Identification of a crystal with a prescribed elastic constant C11 among crystals of space group P3m1

Calculations with MACE-MPA-0 in MACE are performed on one candidate at a time to find which of 13 crystals of space group P3m1 has an elastic constant C11 of 317 GPa, within 10 GPa. Values of the volume per atom are available from earlier calculations for all candidates and are collected in the table below.

```
candidate      volume per atom (Å³)
Co2NiRu                      11.805
Ge5C7                        11.643
GaInBi2                      35.927
FeNi2Ir3Si3                  14.033
Al4B4As3P5                   16.927
Zn8Se3S5                     21.518
MnFeCo9Pt                    11.661
TaNbVC3                      10.612
AlGa2P3                      20.940
NbSi3Ge2C2                   14.477
Mg8Hg4TeSe4S7                26.621
Al3Ga3AsP5                   21.335
TiAlCu                       15.065
```

Earlier results indicate that, within crystals of space group P3m1, the elastic constant C11 mostly falls as the volume per atom rises: those with a larger volume per atom have a lower elastic constant C11. The search was directed on this basis.

1. Calculation of FeNi2Ir3Si3 as the first candidate yields 281 GPa.
2. This result is too low, so a crystal with a smaller volume per atom is taken next: MnFeCo9Pt, with a volume per atom of 11.661 Å³. It gives 313 GPa.

This crystal meets the target within the tolerance and is thus the one being looked for.